The goal is a work function of 4.325 eV for PtRu2 (Immm), give or take 0.005 eV. The question is what thickness of a film with (001) faces gets there. We use PBE calculations in CP2K to find out. These calculations start from structures that were already relaxed with PBEsol. Runs were possible at a fixed set of settings only. These were 4.1, 8.2, 12.2 and 16.3 Å.

The search begins at 12.2 Å, with a result of 4.369 eV.

That is too high. One run does not show which way to go, so we try 8.2 Å. It gives 4.324 eV. The value is within the tolerance. No further runs are needed.